# Biaxial strain in the (001) plane needed for the target mean nearest-neighbour distance of Mg2AlAgSe4 (I-42m)

At which biaxial strain in the (001) plane does the mean nearest-neighbour distance of Mg2AlAgSe4 (I-42m) come to 2.5123 Å, within 0.0006 Å? We answer this with BEEF-vdW calculations in VASP 6.6.1. The available settings are limited to 0, +0.8, +1.6 and +2.4 %.

Run 1 at +2.4 % gives 2.5162 Å.

It is known that stretching a crystal usually moves its atoms apart. With the value too high, the next setting is +1.6 %, and it gives 2.5124 Å.

This is close enough to the target, and the search ends after two runs.